Problem: which of 13 crystals that contain aluminium has a volume per atom of 21.85 Å³ within 0.50 Å³? The volume per atom is calculated one candidate at a time with PBE in VASP 6.6.1. For every candidate the mean atomic mass is available in advance:

```
candidate	structure	mean atomic mass (u)
Tm4Mn3Al16	P4/mmm	55.3
MnAlCoSn	F-43m	64.9
AlIn2As2P	P3m1	72.9
PrV4Al4Ir4	I4/mmm	94.0
AlGaInH9	P3m1	18.4
Al5GaN6	P31m	24.1
AlGa2As2P	Imm2	57.9
Ba2VAlS6	P4/mmm	54.5
Al4Ga3InAs2P6	Cm	48.0
AlNi2As	Pmc2_1	54.8
Sc4AlInN6	Cm	33.8
YAl4Co4Sn4	I4/mmm	69.8
Mn2Al2Ga	P4/m	46.7
```

Among crystals that contain aluminium, a higher mean atomic mass has in earlier results mostly gone with a larger volume per atom. The choice of candidates follows this rule.

The first candidate is Sc4AlInN6, with a volume per atom of 11.31 Å³.

Too low. Next: AlIn2As2P, with a higher mean atomic mass (72.9 u). Result: 26.43 Å³.

A linear estimate gives about 61.1 u for the mean atomic mass required. Among the candidates not yet calculated, AlGa2As2P is closest at 57.9 u. Its result is 22.69 Å³.

A straight line through the last two results puts the target at a mean atomic mass of about 54.5 u. Of the crystals left, Ba2VAlS6 comes nearest, with 54.5 u, and gives 21.86 Å³.

With this result the crystal matches the target of 21.85 Å³ within the tolerance, and the search stops.